## Searching films that contain indium for a chosen band gap

We look for a crystal among 14 films that contain indium with a band gap of 1.449 eV. A deviation of up to 0.070 eV is accepted. Each candidate is calculated separately with the unnamed plane-wave code at the r2SCAN level.

We already have mean nearest-neighbour distances for all candidates from earlier calculations. They are listed below.

| candidate | crystal structure | film | mean nearest-neighbour distance (Å) |
|---|---|---|---|
| GaIn(110) | CsCl type | 15.0 Å | 3.00 |
| AlGaInP3(010) | Imm2 | 5.9 Å | 2.39 |
| AlIn4Sb3As2(11-20) | R3m | 4.5 Å | 2.63 |
| InP(110) | zinc blende | 16.6 Å | 2.54 |
| Y2ScInN4(100) | I-4m2 | 7.2 Å | 2.29 |
| Nb8In(100) | I4/mmm | 14.7 Å | 2.79 |
| In2SbAs(110) | I-42d | 13.4 Å | 2.68 |
| InSb(001) | Pa-3 | 7.9 Å | 2.81 |
| Al3InN4(11-20) | P3m1 | 6.4 Å | 1.85 |
| GaInSbAs(11-20) | R3m | 8.6 Å | 2.57 |
| Al2GaInSbAs3(010) | Cm | 4.2 Å | 2.45 |
| Al2Ga3InSb6(010) | Cm | 19.7 Å | 2.67 |
| In8Cu3Ag3Sn4(100) | – | 10 Å, Sn at the surface | 2.74 |
| In4CdSb4S(11-20) | R3m | 9.1 Å | 2.72 |

The choice is guided by earlier results for films that contain indium. They show that a larger mean nearest-neighbour distance mostly comes with a smaller band gap.

1. Candidate 1 is GaIn(110). It gives 0.000 eV.
2. Too low. We move to a smaller mean nearest-neighbour distance and try AlGaInP3(010) (2.39 Å). The result is 0.710 eV.
3. Since the value is too low, we look for a smaller mean nearest-neighbour distance. Y2ScInN4(100) has 2.29 Å. It gives 1.467 eV.

This is the crystal the search was after. It took three runs to find it.